We determine, with PBEsol calculations in GPAW, the biaxial strain in its plane that brings the ionisation energy of ZrSnN2Cl2 (single layer) to 7.063 eV within 0.009 eV. Calculations are available only at -2, -1, 0, +1 and +2 %.

The search begins at 0 %, with a result of 7.024 eV. This falls short of the target. A second run at −1 % is needed to find the direction, and it gives 6.977 eV. A straight line through the two latest runs meets the target at roughly +0.8 %. The next run is therefore at +1 %, the nearest available setting, giving 7.059 eV. The result lies within the tolerance, so the search stops here.